### Finding the strain along [0001] under uniaxial stress at which Ga3InN4 (P3m1) reaches a target band gap

The task is to tune the strain along [0001] under uniaxial stress for Ga3InN4 (P3m1) until its band gap is 1.972 eV, give or take 0.010 eV. Each run is an mBJ calculation in VASP. The crystal structures were relaxed beforehand with PBEsol. The setting is limited to a fixed set. It can take -3, -2, -1 and 0 %, and nothing in between.

First run: 0 %. Result: 1.800 eV. As the first run was made at an end of the range and fell short, there is just one direction left to explore. Trying -2 % gives 1.939 eV. The value moved the right way. It is still short of the target. At -3 %, further on, it is 1.998 eV. The search ends without a match. The target of 1.972 eV falls between the results for -3 % and -2 %. These are neighbouring settings, but both miss the tolerance. We report -3 %, which gives 1.998 eV. Linear interpolation puts the target near -2.6 %.